Finding the strain along [0001] under uniaxial stress that gives ZnTe (P6_422) a set mean nearest-neighbour distance

We calculate the mean nearest-neighbour distance of ZnTe (P6_422) with HSE06 in the unnamed code at several values of the strain along [0001] under uniaxial stress until it equals 2.6980 Å within 0.0005 Å. Runs can be made at 0, +0.75, +1.5 and +2.25 % only.

A first run at +0.75 % yields 2.7016 Å. The value is too high. Since stretching a crystal usually moves its atoms apart, the next setting is 0 %, which gives 2.6982 Å. This matches 2.6980 Å within the tolerance. The search ends after two runs.